This section searches 11 crystals that contain lanthanum for a maximum zone-centre phonon frequency without LO shift of 163.9 cm⁻¹, with a tolerance of 10.0 cm⁻¹. Each candidate is calculated in turn with r2SCAN using VASP.

The following table reports the volume per atom of each candidate from earlier calculations.

```
candidate   structure  volume per atom (Å³)
La2TeO2        I4/mmm                  22.4
CsLaSe2          R-3m                  36.5
LaN          wurtzite                  21.8
LaGa6           Pm-3m                  28.2
LaAg        CsCl type                  27.7
LaCu2          P6/mmm                  20.6
LaIn3      Cu3Au type                  27.1
LaIrSi3          I4mm                  18.2
LaGa2          P6/mmm                  23.9
LaMg3           Fm-3m                  26.2
SrLaAlO4         I4mm                  12.7
```

Within crystals that contain lanthanum, earlier results link a larger volume per atom to a smaller value of maximum zone-centre phonon frequency without LO shift in most cases. The candidates are chosen accordingly. Starting with LaGa6, the maximum zone-centre phonon frequency without LO shift is found to be 401.1 cm⁻¹. This result is too high, so the next candidate has a larger volume per atom: CsLaSe2, with 36.5 Å³. It gives 162.6 cm⁻¹. With this result the search for a crystal matching 163.9 cm⁻¹ is complete.